Here the strain along [111] under uniaxial stress serves as the setting to be tuned. The goal is a mean nearest-neighbour distance of 1.9819 Å for BP (zinc blende), within 0.0004 Å, as calculated with GFN1-xTB in tblite. The search is restricted to -1, -0.5, 0, +0.5 and +1 %, since runs are possible at these settings alone.

Starting at 0 %, the calculation returns 1.9810 Å. The last result was too low. The correction follows from the fact that stretching a crystal usually moves its atoms apart. The next run was made at +1 %. This gave 1.9830 Å. Following a straight line through the two latest results, the target should lie near +0.45 %. The run is made at +0.5 % and yields 1.9820 Å. The result meets the target of 1.9819 Å within the tolerance. No further run is needed, and the search ends after three runs.

The table that follows records each run in the sequence in which it was performed.

| strain (%) | mean nearest-neighbour distance (Å) |
|---|---|
| 0 | 1.9810 |
| 1 | 1.9830 |
| 0.5 | 1.9820 |